Adjusting pressure to set the lattice parameter b of Ge7Sn (Cm)

Calculations with PBE in CP2K 2026.2 were used to find the pressure at which the lattice parameter b of Ge7Sn (Cm) came to 4.1438 Å, to within 0.0020 Å. Runs were available for 0, 0.5, 1 and 2 GPa, and only for these.

Starting at 1 GPa, the calculation returned 4.1390 Å.

0.5 GPa was run next and gave 4.1511 Å. It lay on the side indicated by physics, since pressure usually shortens the lattice parameters and the value so far had been too low. For the target of 4.1438 Å, the search stopped at the neighbouring settings 0.5 GPa and 1 GPa, whose results lay on opposite sides of it and outside the tolerance. Of these, 1 GPa came closer, with 4.1390 Å. A straight-line estimate between the two gave about 0.80 GPa.